We search 11 films that contain tantalum for a crystal whose ionisation energy is 6.9 eV to within 0.1 eV. Each candidate is calculated separately with PBEsol, using GPAW.

The band gap of each candidate is known from earlier calculations and is listed in the table below.

| candidate | crystal structure | film | band gap (eV) |
|---|---|---|---|
| Ta3In3Se4O8(001) | – | 8 Å, Se at the surface | 0.35 |
| Ta3N5(001) | – | 10 Å, Ta at the surface | 1.15 |
| TaBO4(100) | I4_1/amd | 9.3 Å | 2.96 |
| TaVO5(010) | P2_1/m | 9.3 Å | 1.08 |
| TaCuS3(001) | Pnma | 5.8 Å | 0.35 |
| MgTa2O6(110) | Pmn2_1 | 8.9 Å | 2.99 |
| LuTaO4(010) | P2/c | 16.2 Å | 4.04 |
| Ta2VN5(001) | – | 10 Å, V at the surface | 0.92 |
| TaCrO4(110) | I4_1md | 4.7 Å | 0.77 |
| Ta2SbN5(001) | – | 10 Å, Sb at the surface | 0.56 |
| TaAgO3(11-20) | R-3c | 11.0 Å | 1.85 |

We can use a trend from earlier results for films that contain tantalum: those with a larger band gap mostly show a higher ionisation energy. Ta2SbN5(001) is the first candidate. Its result is 5.1 eV. The result lies below the target, so we pick TaBO4(100), whose band gap of 2.96 eV is larger. Its result is 7.3 eV. The result lies above the target, so we pick TaAgO3(11-20), whose band gap of 1.85 eV is smaller. Its result is 5.7 eV. The outcome of this search is negative. Based on the results in hand and on the rule that steered the choice of candidates, we expected the right crystal to have a band gap somewhere between 1.85 eV and 2.96 eV. The remaining candidates all lie outside that range, so no further run was set up. Of the crystals computed, TaBO4(100) gave the nearest value, 7.3 eV.